Among 11 crystals of space group Amm2 that contain oxygen, one with an effective hole mass of 1.4 mₑ (tolerance 0.1 mₑ) is wanted. Candidates are calculated singly with PBEsol in GPAW.

The table lists the minimum direct gap of each candidate, taken from earlier calculations.

| candidate | minimum direct gap (eV) |
|---|---|
| KHf2BiO6 | 3.91 |
| Mg2CrWO8 | 2.59 |
| MgZn2CdO4 | 0.66 |
| Zr3SnO8 | 3.12 |
| YVPb2O6 | 2.57 |
| Sr2HfTiO6 | 3.01 |
| Hf3SnO8 | 3.07 |
| BaCaTi2O6 | 2.47 |
| HfTiSn2O6 | 1.92 |
| CeZr3O8 | 2.12 |
| PbZrO3 | 2.80 |

For crystals of space group Amm2 that contain oxygen, earlier results link a larger minimum direct gap to a larger effective hole mass in most cases. This trend guides which candidate is tried next.

1. First, BaCaTi2O6 is calculated, giving an effective hole mass of 1.2 mₑ.
2. The value falls short. PbZrO3, with a larger minimum direct gap of 2.80 eV, is tried next and gives 0.6 mₑ.
3. For PbZrO3, the result moved the wrong way. The minimum direct gap is evidently not the only factor. Since the value is too low, we choose KHf2BiO6, whose minimum direct gap is larger at 3.91 eV. The result is 1.7 mₑ.
4. That is too high, so a crystal with a smaller minimum direct gap comes next: Zr3SnO8, with a minimum direct gap of 3.12 eV. It gives 1.6 mₑ.
5. Too high. The next candidate, Sr2HfTiO6, has a smaller minimum direct gap of 3.01 eV and gives 1.4 mₑ.

The search therefore ends here, with this crystal as the one sought.